# Mean nearest-neighbour distance of Si2Bi2O (I4/mmm) as a function of pressure

Search over pressure for Si2Bi2O (I4/mmm). Goal: mean nearest-neighbour distance = 2.1196 Å within 0.0020 Å. Runs: PBE+D3(BJ), VASP. Runs are available only at 0, 1, 2 and 3 GPa.

Initial setting 3 GPa, result 2.0834 Å. The result is too low, and pressure usually brings the atoms closer together. That points to 1 GPa, which was run next and gives 2.1066 Å. A line through the last two results gives about -0.1 GPa. Nearest setting is 0 GPa, result 2.1200 Å. This is within the tolerance around the target of 2.1196 Å, so the search ends here after three runs.